Setting the volume per atom of Li2I3 (R-3c) through the pressure

For Li2I3 (R-3c), we look for the pressure giving a volume per atom of 27.72 Å³, accepting results within 0.50 Å³. The calculations use PBEsol in GPAW. The workflow supports runs at the following settings only: 0, 2, 4 and 8 GPa.

At 0 GPa, the initial run yields 28.75 Å³. At this point the result is too high. It is known that pressure lowers the volume per atom, so the search moves to 4 GPa, obtaining 24.79 Å³.

Since 0 GPa and 4 GPa bracket the target, 2 GPa is tried next and gives 26.47 Å³. Neither 0 GPa nor 2 GPa gives a result within the tolerance, although the target of 27.72 Å³ lies between their values and no setting exists between them. The best available is 0 GPa with 28.75 Å³. By straight-line interpolation, the target would be reached at about 0.9 GPa.

The table below lists every run described above, in the order in which it was carried out.

```
pressure (GPa)  volume per atom (Å³)
0                              28.75
4                              24.79
2                              26.47
```